Search among crystals of space group I-4m2 for a crystal with a prescribed mean nearest-neighbour distance

The aim was to identify, among 14 crystals of space group I-4m2, a crystal whose mean nearest-neighbour distance is 2.1899 Å to within 0.0300 Å, with each candidate calculated in turn by PET-OMat-S in UPET. The previously known mean atomic masses of the candidates are collected in the following table.

```
candidate    mean atomic mass (u)
Mn3SeS2                        51
SrMgTa2N4                      66
La2Ti3ZnO10                    40
HfVO4                          49
Ta2Nb2CN2                      84
Hg5Se3S2                      130
AlGa2Sb2P                      73
BaSrSi4                        56
Zn2CdSeS2                      64
Cd2HgS3                        87
ScTaO4                         48
LiBeAgS2                       38
Al3GaIn4As8                    76
Zn5TeSe2S2                     68
```

In earlier results for crystals of space group I-4m2, crystals with a higher mean atomic mass mostly had a larger mean nearest-neighbour distance as well, which guides the selection here.

We began with Hg5Se3S2, whose mean nearest-neighbour distance comes out as 2.6525 Å. The value lies above the target, and the next candidate, Ta2Nb2CN2, has a lower mean atomic mass of 84 u. It yields 2.1919 Å. Since this lies within the tolerance, this crystal is the one that was looked for, and two runs were needed in all.